**Setting the pressure for a given lattice parameter c of LuYAl2O6 (P4/mmm)**

It is to be determined at which pressure a lattice parameter c of 7.301 Å ± 0.003 Å is obtained for LuYAl2O6 (P4/mmm). PBEsol calculations are run in VASP 6.6.1 for this. The runs are restricted to 0, 1.5, 3, 4.5 and 6 GPa.

First, 0 GPa is tried. This gives 7.333 Å. Because pressure usually shortens the lattice parameters, a value that is too high indicates on which side the next setting should lie. The setting 1.5 GPa was taken and yielded 7.316 Å. The linear estimate from the last two runs is about 2.8 GPa. At 3 GPa, the closest setting available, 7.300 Å is obtained. With this, the target of 7.301 Å is met within the tolerance, and the search is ended.

The runs are summarised below in the order in which they were made.

| pressure (GPa) | c (Å) |
|---|---|
| 0 | 7.333 |
| 1.5 | 7.316 |
| 3 | 7.300 |